At which strain along [111] under uniaxial stress does the band gap of ZnTe (zinc blende) reach 1.85 eV, within 0.01 eV? This is answered with GLLB-SC calculations in GPAW 26.7.0. Structures used here come from an earlier relaxation with PBEsol. The accessible settings are limited to 0, +1, +2 and +3 %, and no intermediate values can be run.

At 0 %, the first run gives 2.11 eV. With the first run at the end of the available range and its result too high, all remaining candidates lie on one side. +2 % is tried next and gives 1.94 eV. A straight line through the last two runs reaches the target at about +3.1 %. The nearest available setting is +3 %, which gives 1.85 eV. This meets the target of 1.85 eV within the tolerance, and no further runs are needed after three runs.